**Finding the biaxial strain in the (0001) plane at which BiBr3 (P6_322) reaches a target density**

For BiBr3 (P6_322), we look for the biaxial strain in the (0001) plane that brings the density to 5.65 g/cm³, allowing a deviation of 0.01 g/cm³, and we do so by running PET-OMat-S+D3(BJ) calculations in UPET 0.3.1. Here the choice is limited: a run can be performed at -4.5, -3, -1.5 and 0 %, and at no other setting.

The first run, at 0 %, gives 5.57 g/cm³.

We know that stretching a crystal usually lowers its density. With the current value too low, this points us toward -3 %, and the run there gives 5.72 g/cm³.

If we draw a straight line through the last two results, it meets the target at roughly -1.6 %. We therefore run at -1.5 %, the closest setting available, and obtain 5.65 g/cm³.

Since this is within the tolerance of the target, the search ends at this point.